### Search over share of Ga replaced by Al for the wanted mean nearest-neighbour distance of ZnGa4CdO8 (C2/m)

We want the share of Ga replaced by Al at which the mean nearest-neighbour distance of ZnGa4CdO8 (C2/m) comes to 1.939 Å, give or take 0.007 Å, and we are finding it with PBE in VASP 6.6.1. For now, the set of settings we can run is limited to 0, 25, 50, 75 and 100 %.

First up is the run at 25 %, which gives 1.927 Å. Too low so far. To see which way the value moves, we ran a second point at 50 % and got 1.901 Å.

Since the last step went the wrong way, the next run is at 0 %, on the other side. It comes out at 1.961 Å. This search finds no suitable setting. The results for 0 % and 25 %, which are neighbours, enclose 1.939 Å without either falling inside the tolerance. 25 % gets closest, with 1.927 Å, and a linear interpolation suggests about 16 % would be needed.